### Matching a target linear thermal expansion coefficient at 300 K within a set of crystals of the Cu3Au type

Among 13 crystals of the Cu3Au type, one with a linear thermal expansion coefficient at 300 K of 9.18 ×10⁻⁶/K ± 0.40 ×10⁻⁶/K is sought. Each candidate is calculated in turn, using PET-OMAD-S in UPET 0.3.1. Previously calculated shear moduli of the candidates are as follows.

| candidate | shear modulus (GPa) |
|---|---|
| PtRu3 | 201.5 |
| AgIr3 | 113.7 |
| Cu3Rh | 56.7 |
| ZrPt3 | 105.9 |
| VRh3 | 161.6 |
| InPd3 | 42.7 |
| NbRh3 | 145.6 |
| SrCa3 | 7.9 |
| MgAg3 | 36.6 |
| CuAu3 | 34.6 |
| Ag3Rh | 35.3 |
| Pd3Ru | 99.3 |
| Au3Pd | 33.5 |

Among crystals of the Cu3Au type, a higher shear modulus mostly goes with a smaller linear thermal expansion coefficient at 300 K, according to earlier results. The search uses this.

1. The search begins with Pd3Ru, which gives 11.28 ×10⁻⁶/K.
2. Above target. NbRh3, whose shear modulus is higher at 145.6 GPa, gives 8.59 ×10⁻⁶/K.
3. By a linear estimate from the last two results, the target lies at about 135.4 GPa in shear modulus. Next is AgIr3 (113.7 GPa): 9.42 ×10⁻⁶/K.

With a target of 9.18 ×10⁻⁶/K, this crystal meets the criterion, and no further crystals are needed.